We search 10 films that contain cadmium for one whose ionisation energy equals 4.510 eV within 0.050 eV. Each candidate requires a calculation with r2SCAN, carried out in GPAW 26.7.0. The table below lists the band gap of every candidate, taken from earlier calculations.

| candidate | crystal structure | film | band gap (eV) |
|---|---|---|---|
| Cd2PI(11-20) | P3m1 | 6.5 Å | 1.794 |
| BaCd2As2(10-11) | P-3m1 | 10.4 Å | 0.629 |
| CaCd2P2(11-20) | P-3m1 | 8.6 Å | 1.068 |
| CdPbTeSe(11-20) | R3m | 6.4 Å | 1.979 |
| Zn2CdSeS2(100) | I-4m2 | 7.9 Å | 2.270 |
| CdGeP2(110) | I-42d | 4.0 Å | 1.426 |
| CdGeAs2(110) | I-42d | 4.2 Å | 1.147 |
| CdSnP2(110) | I-42d | 8.3 Å | 1.148 |
| CdCN2(10-10) | R-3m | 6.1 Å | 0.802 |
| ZnCd2TeSe2(11-20) | P3m1 | 4.4 Å | 2.385 |

Earlier results for films that contain cadmium show that those with a larger band gap mostly have a higher ionisation energy. This guides the choice of the next candidate.

We begin with Cd2PI(11-20), which gives 5.491 eV. The value is above the target, which points to a smaller band gap. Accordingly, BaCd2As2(10-11) (band gap 0.629 eV) is calculated and gives 4.556 eV. This crystal is therefore the one that was sought, and the search ends here.